Finding a crystal with a set minimum optical phonon frequency among crystals of space group Imm2

The task is to find, among 14 crystals of space group Imm2, a crystal whose minimum optical phonon frequency is 66.0 cm⁻¹ to within 1.0 cm⁻¹. Each candidate is calculated separately using LAMMPS with Stillinger-Weber.

The mean atomic mass of each candidate is already known and is listed below.

| candidate | mean atomic mass (u) |
|---|---|
| CdHg2Te2Se | 141 |
| Cd4HgTe3Se2 | 119 |
| Cd2HgS3 | 87 |
| Hg7SeS6 | 120 |
| ZnCdHgS3 | 79 |
| Zn5Hg2Te6Se | 112 |
| ZnCd2Hg2Se5 | 109 |
| Zn4HgTeSe4 | 91 |
| ZnCd2Te2Se | 104 |
| ZnCd2Hg2Te5 | 133 |
| ZnHg2SeS2 | 102 |
| Zn3Cd2TeSe4 | 86 |
| ZnCd2Hg2S5 | 85 |
| Zn4CdTeSe4 | 82 |

Earlier results for crystals of space group Imm2 show that those with a higher mean atomic mass mostly have a lower minimum optical phonon frequency, and I used this to guide my choice.

First I calculated Hg7SeS6, and the minimum optical phonon frequency is 32.7 cm⁻¹. The value is below the target. I therefore chose Zn4CdTeSe4, with its lower mean atomic mass of 82 u, and got 50.1 cm⁻¹. Since the result is too low, I moved to ZnCdHgS3, whose mean atomic mass is lower at 79 u. The result is 66.5 cm⁻¹. This crystal meets the target of 66.0 cm⁻¹, and I stopped the search here.